### Tuning the band gap of GaAlAs2 (R3m) through the thickness of a film with (11-20) faces

The band gap of GaAlAs2 (R3m) should come to 2.36 eV, within 0.04 eV. The question is which thickness of a film with (11-20) faces achieves this, and HSE06@PBE calculations in GPAW 26.7.0 settle it. A separate method, PBEsol, was used to relax the structures first. The calculations could be run only at 4, 8, 12 and 16 Å.

A first run at 12 Å returns 1.55 eV.

This falls short of the target. With only one run, the right direction is unknown. A second run at 4 Å gives 2.38 eV. This meets the target closely enough, and the search ends.